### Crystals that contain zinc: identification of a crystal with a specified formation energy

Target: formation energy of -0.96 eV/atom, within 0.05 eV/atom, among 9 crystals that contain zinc. Method PBEsol, program VASP, one candidate per run. For reference, the mean nearest-neighbour distance of each candidate, known from previous calculations, is tabulated here.

```
candidate        structure  mean nearest-neighbour distance (Å)
Zn2GaIn3Te8             C2                                 2.68
SrZnO2                R-3m                                 1.94
Zn3Cd5Te2Se2S4          Cm                                 2.45
ZnPbSbAs        I2_12_12_1                                 2.57
Zn4TeSe3                Cm                                 2.47
MgZnCd2O4             Pmma                                 2.26
MgZnCd2S4               Pm                                 2.41
K4ZnAsP                R3m                                 2.85
Zn2CdTe2Se           I-4m2                                 2.59
```

Previous results show that, for crystals that contain zinc, the mean nearest-neighbour distances and formation energies mostly rise together: a larger mean nearest-neighbour distance goes with a higher formation energy. The choice was made accordingly. First run, Zn3Cd5Te2Se2S4: formation energy -0.55 eV/atom. Too high. Next is MgZnCd2O4, whose mean nearest-neighbour distance is smaller (2.26 Å). Result: -1.47 eV/atom. Linear estimate: mean nearest-neighbour distance about 2.37 Å. The closest remaining candidate is MgZnCd2S4, at 2.41 Å. Result: -0.85 eV/atom. End of search, target -0.96 eV/atom. The mean nearest-neighbour distance of the wanted crystal is placed between 2.26 Å and 2.41 Å by the results so far and by the guiding rule. None of the remaining candidates has a mean nearest-neighbour distance in this interval. Of the crystals computed, MgZnCd2S4 came closest, with -0.85 eV/atom.